To find a crystal among 16 point defects in crystals that contain silicon whose substitution energy is 7.8 eV, within 0.2 eV, we run SevenNet-l3i5 calculations in SevenNet for one candidate at a time. Earlier calculations give the change in volume per atom for every candidate, as listed in the following table.

| candidate | crystal structure | defect | change in volume (%) |
|---|---|---|---|
| VSiC2 | P3m1 | Ga-doped, cell of 36 atoms | 1.067 |
| Co3NiSi8 | Pmmm | Fe-doped, cell of 24 atoms | −0.198 |
| Si5SnC6 | P3m1 | B-doped, cell of 36 atoms | 1.091 |
| Si3N4 | P6_3/m | Cd-doped, cell of 42 atoms | 3.506 |
| SiC | zinc blende | In-doped, cell of 32 atoms | 3.344 |
| SiN2 | Pa-3 | Zn-doped, cell of 48 atoms | 0.847 |
| MnCo2Si | Heusler | Sn-doped, cell of 32 atoms | 2.557 |
| Ti3PtSi4 | Pm | Ta-doped, cell of 32 atoms | 0.132 |
| W3Si4Ge2 | C2/m | Al-doped, cell of 27 atoms | 0.480 |
| Si4GeSnN8 | Pm | C-doped, cell of 28 atoms | 1.651 |
| NbSiC2 | P3m1 | In-doped, cell of 36 atoms | 1.055 |
| PtIrSi2 | Pmn2_1 | Ge-doped, cell of 32 atoms | 0.533 |
| ThRh2Si2 | I4/mmm | Ga-doped, cell of 25 atoms | 0.803 |
| Si7C | R3 | As-doped, cell of 32 atoms | 0.458 |
| HfNi2Si2 | I4/mmm | Al-doped, cell of 25 atoms | 1.357 |
| SiO2 | P1 | N-doped, cell of 24 atoms | 0.705 |

Earlier results for point defects in crystals that contain silicon show that those with a larger change in volume per atom mostly have a higher substitution energy. This guides the choice of the next candidate.

1. We begin with As-doped Si7C, which gives 0.0 eV.
2. The value lies below the target, so the next candidate should have a larger change in volume per atom. We choose Cd-doped Si3N4 (3.506 %) and obtain 7.8 eV.

That settles the search: this crystal is the one that was looked for.